This section determines, by calculation with optB86b-vdW in VASP, the thickness of a film with (110) faces that gives Mo (bcc) a density of states near the Fermi level of 0.81 states/eV per atom to within 0.01 states/eV per atom. The structures used here are those obtained earlier by relaxation with PBE. At settings other than 6.7, 11.2, 15.7 and 20.1 Å, no runs could be done.

The first run, at 20.1 Å, gives 0.78 states/eV per atom.

The value from the first run is too low, and that run used the extreme setting. Accordingly, the search continues on the one remaining side with 15.7 Å, which gives 0.80 states/eV per atom. This result is close enough to the target of 0.81 states/eV per atom, so the search stops here, after two runs in total.